The question here is what pressure brings the mean nearest-neighbour distance of Ba2SnPbO6 (P4/mmm) to 2.229 Å, to within 0.002 Å. Calculations with PBEsol in Quantum ESPRESSO answer it. Calculations were possible at 0, 2.5, 5 and 10 GPa, and at no other settings.

Starting at 0 GPa gives 2.254 Å. Pressure usually brings the atoms closer together. Given that the value is too high, 2.5 GPa is the sensible next setting, and it gives 2.241 Å. The last two runs, joined by a straight line, hit the target at roughly 4.8 GPa. 5 GPa is the nearest setting I can use, and it gives 2.229 Å. That is within the tolerance, so the search stops here.